Using HSE03 in VASP 6.6.1, we calculate the band gap of 9 crystals that contain indium one at a time until one comes to 1.22 eV, within 0.07 eV. The geometries were not relaxed in this step, but earlier with PBEsol.

The table below lists the known mean atomic mass of each candidate.

| candidate | mean atomic mass (u) |
|---|---|
| ScAl2InN4 (P3m1) | 34 |
| GaInAs2 (P3m1) | 84 |
| GaIn2AsP2 (P3m1) | 73 |
| Cs2AlInH6 (Fm-3m) | 41 |
| AlIn3SbAs3 (P3m1) | 90 |
| GaInN2 (P-4m2) | 53 |
| InBN2 (P3m1) | 38 |
| AlGaIn2SbAs3 (Pmm2) | 84 |
| MgIn4P4O (P-43m) | 62 |

For crystals that contain indium, earlier results suggest that the band gap is mostly smaller where the mean atomic mass is higher. We let this guide the search.

1. GaInAs2 goes first, with a band gap of 0.28 eV.
2. Since this falls short, the next candidate should have a lower mean atomic mass. We take MgIn4P4O, with 62 u, and get 0.00 eV.
3. For MgIn4P4O the result moved the wrong way, against the rule of thumb, which shows that the mean atomic mass does not settle everything. The search continues. To bring the result up, we choose ScAl2InN4, whose mean atomic mass is lower at 34 u. The calculation gives 2.47 eV.
4. Drawing a straight line through the last two points, we expect the target at a mean atomic mass of roughly 48 u. GaInN2, with 53 u, is nearest among those left. Its result is 1.22 eV.

So this is the crystal in question, and no further candidates need to be checked.